**Share of As replaced by P as a means of setting the mean nearest-neighbour distance of GaAs (zinc blende)**

At which share of As replaced by P does the mean nearest-neighbour distance of GaAs (zinc blende) come to 2.355 Å, within 0.005 Å? This question is addressed by PET-OMAD-S calculations performed with UPET. The search is restricted to the discrete settings 0, 25, 50, 75 and 100 %.

An initial run at 50 % yields 2.388 Å. This exceeds the target, and a single run does not indicate the direction of change, so a second run is performed at 25 %, giving 2.403 Å. The last step moved in the wrong direction, so the next run is at 75 %, on the other side. It gives 2.372 Å. Although the last step approached the target, it fell short, so a run further on, at 100 %, is made. This yields 2.355 Å. Agreement with 2.355 Å is thus achieved within the tolerance, concluding the search after four runs.